Finding the pressure that gives Pr3BePSe4 (P-43m) the wanted density

I searched for the pressure that gave Pr3BePSe4 (P-43m) a density of 5.21 g/cm³ within 0.01 g/cm³, calculating each setting with MACE-MPA-0 in MACE 0.3.16. I was limited to runs at 0, 1, 2 and 3 GPa, so no intermediate settings were tried.

I started at 0 GPa, which gave 5.12 g/cm³. The result so far was too low, and pressure raises the density. That pointed to 2 GPa as the next setting, which gave 5.29 g/cm³.

The last two runs, joined by a straight line, pointed to about 1.1 GPa. The closest setting I could use was 1 GPa, and it gave 5.21 g/cm³. That matched the target of 5.21 g/cm³ within the tolerance, so I stopped.